To find the pressure that gives Os (hcp) a shear modulus of 286.61 GPa within 0.60 GPa, I ran a series of PBEsol calculations with Quantum ESPRESSO. I could run the calculations only at the following settings: 0, 1.5, 3 and 6 GPa.

My first calculation was made at 0 GPa and gave 283.52 GPa. At the extreme setting used first, the result came out too low. This left settings on one side only, and the following run, at 1.5 GPa, gave 286.60 GPa. The result meets the target of 286.61 GPa within the tolerance, which ended the search after two runs.